A worked example: strain along [0001] under uniaxial stress and the volume per atom of W3Mo4 (R3m)

Here we search for one setting. What strain along [0001] under uniaxial stress brings the volume per atom of W3Mo4 (R3m) to 15.53 Å³? We accept any result within 0.01 Å³. The runs use UPET 0.3.1 with PET-OMAD-S. The available settings are -0.75, 0, +0.75 and +1.5 %. No values in between can be computed here.

First try: -0.75 %. This gives 15.46 Å³. We are too low at the moment. Recall that stretching a crystal usually gives it more volume. This points us to 0 %, which gives 15.50 Å³.

Draw a straight line through the last two runs. It reaches the target at about +0.56 %. The nearest available setting is +0.75 %. It gives 15.53 Å³. This is within the tolerance, and the search ends. In total we made three runs.